Candidates from crystals that contain phosphorus with a prescribed band gap

We sought, among 8 crystals that contain phosphorus, a crystal with a band gap of 1.36 eV, within 0.07 eV. The band gap was calculated for one candidate at a time with r2SCAN+D4 in VASP. Prior to these calculations, the geometries were optimised with r2SCAN+D3(BJ).

For all candidates, the mean atomic mass is available beforehand, as listed below.

```
candidate        mean atomic mass (u)
SiP2 (Pbam)                        30
AgBiPCl (R3m)                      96
CdPSe3 (R-3)                       76
AsP5 (Cm)                          38
PI5 (P4/nmm)                      111
In2PTe (Imma)                      97
SbP5 (Cm)                          46
BaP2H4O4 (Ccce)                    24
```

Among crystals that contain phosphorus, a higher mean atomic mass has in earlier results mostly gone with a smaller band gap. The selection of candidates was guided accordingly.

For AsP5, taken first, the result is 0.39 eV. This is too low, so a crystal with a lower mean atomic mass was chosen next: BaP2H4O4, with a mean atomic mass of 24 u. It gives 5.53 eV. A straight line through the last two results puts the target at a mean atomic mass of about 35 u. Of the remaining candidates, SiP2 comes closest (30 u), and it gives 1.35 eV. The search thus ends with this crystal, whose value agrees with the target of 1.36 eV within the tolerance.